Which of 9 crystals that contain nickel has a shear modulus of 98.86 GPa, within 2.00 GPa? To answer this, candidates are calculated one after another with MACE-MPA-0 in MACE.

Earlier calculations provide the volume per atom of each candidate, as listed below.

| candidate | volume per atom (Å³) |
|---|---|
| Fe8Co7Ni (P4/mmm) | 11.7 |
| HfCoNiSi2 (Cccm) | 13.6 |
| AlNiCu (P3m1) | 12.4 |
| Co2Ni9Pt (P4/mmm) | 11.4 |
| FeCoNi6 (Pmm2) | 11.0 |
| Ni2Ru5Si2Ge2 (P3m1) | 13.7 |
| TiNiGe (half-Heusler) | 15.2 |
| Ti4Ni3RuSi4 (Pm) | 13.6 |
| Al8Co3NiCu3Pt (Pmm2) | 12.5 |

For crystals that contain nickel, earlier results show that a larger volume per atom mostly goes with a lower shear modulus, and the choice of candidates followed this trend. Ti4Ni3RuSi4 is calculated first, with a result of 79.99 GPa. Too low, so a crystal with a smaller volume per atom is tried: Al8Co3NiCu3Pt, at 12.5 Å³, which gives 59.85 GPa. Contrary to the rule of thumb, the result for Al8Co3NiCu3Pt is further from the target. This means the volume per atom is not all that counts, and another candidate is needed. Since the value is too low, the next candidate is Co2Ni9Pt, with a smaller volume per atom of 11.4 Å³. Its result is 102.64 GPa. A straight line through the last two results suggests a volume per atom near 11.5 Å³. Of those remaining, Fe8Co7Ni (11.7 Å³) is closest, and it gives 99.74 GPa. The search stopped here, since this crystal gives the required value within the tolerance.